**Searching among crystals of space group P4/mmm for a target transverse speed of sound**

Which of 8 crystals of space group P4/mmm has a transverse speed of sound of 4.619 km/s, within 0.080 km/s? To answer this, candidates are calculated one after another with r2SCAN in VASP.

The mean atomic mass is already known for each candidate and is listed in the table below.

```
candidate  mean atomic mass (u)
ZrAlC2                     35.6
MgCdO2                     42.2
GeSnTe2                   111.6
LaIn2Sn                   121.8
CaCdO2                     46.1
Zr2BC                      51.3
Y2PN                       55.7
SrCdO2                     58.0
```

The next candidate was chosen using a trend from earlier results for crystals of space group P4/mmm: a higher mean atomic mass mostly goes with a lower transverse speed of sound. Starting with Y2PN, the calculated transverse speed of sound is 4.146 km/s. The value lies below the target. The next candidate, MgCdO2, has a lower mean atomic mass of 42.2 u and gives 3.545 km/s. The result for MgCdO2 moved away from the target, against the rule of thumb, so the mean atomic mass is not all that counts. The search continues. Since the value is too low, the next candidate is ZrAlC2, with a lower mean atomic mass of 35.6 u. Its result is 4.627 km/s. This crystal meets the target within the tolerance, which ended the search after three runs.